**Locating the biaxial strain in the (110) plane that yields a desired maximum zone-centre phonon frequency without LO shift for WSi2 (I4/mmm)**

The aim is a maximum zone-centre phonon frequency without LO shift of 441.89 cm⁻¹ (tolerance 5.00 cm⁻¹) for WSi2 (I4/mmm), to be reached by varying the biaxial strain in the (110) plane. Calculations use r2SCAN in the unnamed plane-wave code. No setting other than -3, -1.5, 0, +1.5 and +3 % can be sampled.

We start at 0 % and obtain 456.65 cm⁻¹. This is too high, and one run does not show which direction lowers it. A second run at +3 % gives 407.57 cm⁻¹.

Linear estimation from the two latest runs gives about +0.9 %. The nearest available setting is +1.5 %, which returns 431.81 cm⁻¹. Between the neighbouring settings 0 % and +1.5 %, the results enclose the target of 441.89 cm⁻¹ without either falling inside the tolerance. The best available value is 431.81 cm⁻¹, obtained with +1.5 %. Interpolating linearly, the target would be reached at about +0.9 %.